Our target is an elastic constant C44 of 72.3 GPa, within 3.0 GPa, among 12 crystals of four elements. Candidates are calculated one at a time with MACE-MPA-0 in MACE. Each candidate's volume per atom is already available from earlier calculations, and we list these values here.

| candidate | volume per atom (Å³) |
|---|---|
| Zn4HgSeS4 (R3m) | 22.2 |
| SrMgSO (R3m) | 17.7 |
| HfTiWC (P-6m2) | 15.0 |
| TiRuPb2O6 (P4/mmm) | 12.7 |
| ScAgSO (P3m1) | 18.5 |
| BaRu2PbO6 (P4/mmm) | 13.1 |
| Al2In3Sb4P (R3m) | 31.4 |
| KBa2Ta3O9 (P-3m1) | 13.8 |
| Zr2HfNbO8 (I-4) | 11.5 |
| Ge3PbTeSe3 (P4/mmm) | 26.0 |
| TiVCN (P3m1) | 9.2 |
| SrPtTeO6 (P312) | 14.8 |

We are guided by earlier results for crystals of four elements, in which a larger volume per atom mostly came with a lower elastic constant C44.

The first candidate is TiVCN, with an elastic constant C44 of 115.3 GPa. Since the value is too high, the next candidate should have a larger volume per atom. We chose ScAgSO, with 18.5 Å³, and found 11.1 GPa. A linear estimate from the two latest results points to a volume per atom around 13.0 Å³, and BaRu2PbO6 (13.1 Å³) is the nearest candidate still left. It gives 70.5 GPa. This meets the target of 72.3 GPa within the tolerance, so the search ends with this crystal.